# Screening crystals of three elements by maximum zone-centre phonon frequency without LO shift

Using PBEsol+U in VASP 6.6.1, I calculate the maximum zone-centre phonon frequency without LO shift of one candidate at a time until one of 11 crystals of three elements reaches 286 cm⁻¹, within 20 cm⁻¹.

The table below gives the mean atomic mass of each candidate, which is known in advance.

<table>
<tr><th>candidate</th><th>structure</th><th>mean atomic mass (u)</th></tr>
<tr><td>VCu3Se4</td><td>P-43m</td><td>69.7</td></tr>
<tr><td>ZnCdO2</td><td>P4/mmm</td><td>52.4</td></tr>
<tr><td>FePI</td><td>Pmn2_1</td><td>71.2</td></tr>
<tr><td>Zn2TeSe</td><td>P3m1</td><td>84.3</td></tr>
<tr><td>CuAgSe</td><td>Cmcm</td><td>83.5</td></tr>
<tr><td>TiSiO4</td><td>I-4m2</td><td>23.3</td></tr>
<tr><td>MoPbO3</td><td>cubic perovskite</td><td>70.2</td></tr>
<tr><td>SrMoO3</td><td>cubic perovskite</td><td>46.3</td></tr>
<tr><td>CaMoN2</td><td>P6_3/mmc</td><td>41.0</td></tr>
<tr><td>ZnPbTe2</td><td>P-4m2</td><td>131.9</td></tr>
<tr><td>PbTiO3</td><td>P4mm</td><td>60.6</td></tr>
</table>

Earlier results on crystals of three elements link a higher mean atomic mass to a lower maximum zone-centre phonon frequency without LO shift in most cases, and I rely on that when picking candidates.

First I calculate PbTiO3, which gives 564 cm⁻¹.

Too high, so the next candidate should have a higher mean atomic mass. I pick Zn2TeSe, with 84.3 u, which gives 213 cm⁻¹.

The linear estimate from the last two results is a mean atomic mass of about 79.4 u. Among the remaining crystals, CuAgSe with 83.5 u is nearest, and its result is 229 cm⁻¹.

To bring the value up, I go to a crystal with a lower mean atomic mass: FePI (71.2 u). It gives 374 cm⁻¹.

The search ends without a match. The rule that guided it, together with the results so far, places the wanted mean atomic mass between 71.2 u and 83.5 u, and I have no untried candidate in that interval. Of the crystals I computed, CuAgSe came closest at 229 cm⁻¹.